For MgGeN2 (R3m), we want the biaxial strain in the (0001) plane at which its mean nearest-neighbour distance equals 1.8667 Å within 0.0010 Å. Runs with PBEsol in VASP settle this. Calculations were possible only at -1.6, -0.8, 0, +0.8 and +1.6 %.

Our first run is at 0 %, and it comes out at 1.8758 Å. The value so far is too high. Since stretching a crystal usually moves its atoms apart, the next setting should lie on the side that corrects this, so we try -0.8 %, which gives 1.8696 Å. The direction was right, the step too small. At -1.6 %, further on, the result is 1.8635 Å. The search ends without a match. The target of 1.8667 Å falls between the results for the neighbouring settings -1.6 % and -0.8 %, but both miss it by more than the tolerance. Of the two, -0.8 % comes closest with 1.8696 Å, and a straight line between them meets the target at about -1.18 %.

For reference, every run from this section is collected in the following table, in the order it was carried out.

```
strain (%)	mean nearest-neighbour distance (Å)
0	1.8758
-0.8	1.8696
-1.6	1.8635
```